We want to find, among 14 crystals that contain zirconium, one with a maximum zone-centre phonon frequency without LO shift of 479.90 cm⁻¹, give or take 20.00 cm⁻¹. Candidates are calculated one after another with MACE-MPA-0 in MACE.

We already have the volumes per atom of all the candidates from earlier work:

| candidate | structure | volume per atom (Å³) |
|---|---|---|
| ZrCu2Ag | Heusler | 16.081 |
| ZrCd2SiO6 | Fm-3m | 11.559 |
| ZrNbN2 | P-6m2 | 11.410 |
| ZrTe | NiAs type | 24.009 |
| Zr2HfTiS8 | I-42m | 20.647 |
| Zr10AlSnPb6 | P-31m | 22.947 |
| Zr2CO | P4/mmm | 12.572 |
| Zr3Mo3CN5 | P3m1 | 11.441 |
| Sc2ZrPbO6 | I-42m | 12.866 |
| ZrHgSeO2 | P4/mmm | 19.332 |
| ZrSnPb2O6 | Cm | 14.815 |
| Sr2ZrSnO6 | Amm2 | 14.344 |
| Zr2GeO6 | Immm | 10.758 |
| Ba2Zr3SnO9 | P4/mmm | 15.187 |

The choice is guided by earlier results for crystals that contain zirconium, in which candidates with a larger volume per atom mostly have a lower maximum zone-centre phonon frequency without LO shift.

A first calculation, for ZrSnPb2O6, yields a maximum zone-centre phonon frequency without LO shift of 697.68 cm⁻¹. This is above the target, so we move to a crystal with a larger volume per atom, namely Zr2HfTiS8 (20.647 Å³), which gives 332.09 cm⁻¹. The linear estimate from the last two results is a volume per atom of about 18.289 Å³. The closest remaining candidate is ZrHgSeO2, at 19.332 Å³, which gives 477.77 cm⁻¹. That makes this the crystal we were after, and the search is complete.